Our task concerns PbBr2 (single layer). We look for the share of Pb replaced by Cd at which its band gap is 3.310 eV, within 0.008 eV. The calculations use PBEsol and run in the unnamed plane-wave code. Keep in mind that only a few settings are available. They are 0, 33.3, 66.7 and 100 %.

Our starting point is 0 %. There the calculation gives 2.662 eV. A result that is too low at the outermost setting leaves only one direction open. The subsequent run therefore used 33.3 %, for which the value was 2.933 eV. The last two runs define a straight line. That line hits the target near 80 %. We run at 66.7 %, the nearest setting, and obtain 3.307 eV. That is what we wanted. The target of 3.310 eV is reached within the tolerance, and the search ends after three runs.